NaLiTaNbO6 (R3): setting the minimum direct gap by varying the biaxial strain in the (0001) plane

At which biaxial strain in the (0001) plane does the minimum direct gap of NaLiTaNbO6 (R3) come to 3.27 eV, within 0.01 eV? This was determined from PBE calculations in CP2K 2026.2. Only a fixed set of settings can be used for the runs, namely -2.4, -1.6, -0.8 and 0 %.

At 0 %, a value of 3.22 eV is obtained. The first run was made at an extreme of the available settings, and its result was too low. Only settings on one side therefore remain, so −0.8 % was tried next. This gave 3.27 eV. The target of 3.27 eV is thus met within tolerance, and the search stops here.